## A search over strain along [0001] under uniaxial stress for a target band gap in MgCN2 (R-3m)

The question is at which strain along [0001] under uniaxial stress the band gap of MgCN2 (R-3m) reaches 4.488 eV, within 0.010 eV. We answer it with r2SCAN calculations in the unnamed code. For this question, only the settings -3, -2, -1 and 0 % are open to us in the runs.

The first run, at 0 %, gives 4.292 eV.

Because the opening run was made at an extreme setting and already gave a value that is too low, the search can only move in one direction. We continue with -1 %, which yields 4.388 eV.

The last two runs, joined by a straight line, point to roughly -2.0 %. At -2 %, the nearest setting available, the result is 4.484 eV.

The target is reached within the tolerance after three runs, and the search is complete.